**Screening crystals that contain germanium for a given effective hole mass**

Among 10 crystals that contain germanium, we look for an effective hole mass of 2.57 mₑ within 0.09 mₑ, calculating one candidate after another with WC in SIESTA 5.4.2. The crystal structures had been relaxed with r2SCAN before these calculations. The table lists the band gap for each candidate, taken from earlier calculations.

| candidate | band gap (eV) |
|---|---|
| HfSi4GeN8 (Pm) | 2.75 |
| Na2GeO3 (Cmc2_1) | 3.13 |
| Si4GeSnN8 (Pm) | 2.90 |
| Sr2Ge (Pnma) | 0.39 |
| SiGeSn2O8 (Cmmm) | 1.31 |
| CaGeH2O4 (I-42d) | 4.31 |
| Si5GeN8 (Cc) | 4.26 |
| Ge3Sn9O16 (C222) | 1.31 |
| Li8GeSnO8 (Amm2) | 3.28 |
| NbRhGe (half-Heusler) | 0.64 |

The choice is guided by earlier results for crystals that contain germanium: where the band gap is larger, the effective hole mass is mostly larger as well.

We begin with NbRhGe, which gives 0.40 mₑ.

To raise the value, the next candidate has a larger band gap. This is Si5GeN8 at 4.26 eV, giving 1.38 mₑ.

Since the value is below the target, we turn to CaGeH2O4, with a larger band gap of 4.31 eV. It returns 2.56 mₑ.

This is within the tolerance, so this crystal is the one sought.